At which share of Zn replaced by Mg does ZnO (rock salt) reach a band gap of 2.95 eV, within 0.10 eV? HSE06 calculations in VASP 6.6.1 answer this. The geometries come from an earlier relaxation with PBE. Runs are possible only at 0, 25, 50, 75 and 100 %.

The first run, at 100 %, gives 6.21 eV. With the extreme setting the value is too high, which leaves settings on one side only. 75 % comes next and gives 3.94 eV.

Right direction, not far enough, so 50 % is next: 3.22 eV. Not far enough yet. Further on, at 25 %, the result is 2.74 eV. No setting meets the tolerance. 25 % and 50 % are neighbours whose results bracket 2.95 eV, and the closer one is 25 % (2.74 eV). Linear interpolation puts the target near 36 %.

Each run described so far appears below, first to last.

```
share replaced (%)  band gap (eV)
100                          6.21
75                           3.94
50                           3.22
25                           2.74
```